# The thickness of a film with (001) faces required for a target mean nearest-neighbour distance of SiO2 (P4_12_12)

The task is to find the thickness of a film with (001) faces at which SiO2 (P4_12_12) has a mean nearest-neighbour distance of 1.6010 Å, within 0.0010 Å, using PBE in VASP. Calculations are available only at the following settings: 5.3, 7.1, 8.8 and 10.6 Å.

At 8.8 Å, the first run yields 1.5962 Å.

The result lies below the target, and one run cannot show which way to move. The run at 10.6 Å gives 1.6005 Å. With this value inside the tolerance, the search is complete after two runs.